### CaO (rock salt): solving for the pressure that yields a given lattice parameter a

We want to find the pressure at which CaO (rock salt) has a lattice parameter a of 4.646 Å, give or take 0.010 Å. The runs use PBEsol in Quantum ESPRESSO. The set of settings that can be run is fixed to 0, 5, 10, 15 and 20 GPa.

At 15 GPa, the first calculation comes out at 4.607 Å. So far the value is too low, and pressure usually shortens the lattice parameters. That points to 10 GPa as the next setting, and it gives 4.653 Å. This is within the tolerance of the target, so the search stops here.